The aim is to find the share of Sr replaced by Ca at which the density of Sr2ScRuO6 (R-3) reaches 4.8 g/cm³, within 0.1 g/cm³. Calculations with PBE in VASP are used. The available settings are limited to 0, 25, 50, 75 and 100 %.

The run at 75 % comes first and gives 4.6 g/cm³.
The value is too low. With a single run the direction is unclear, so a second run is made at 50 %. It gives 4.8 g/cm³.
This lies within the tolerance, and the search is complete.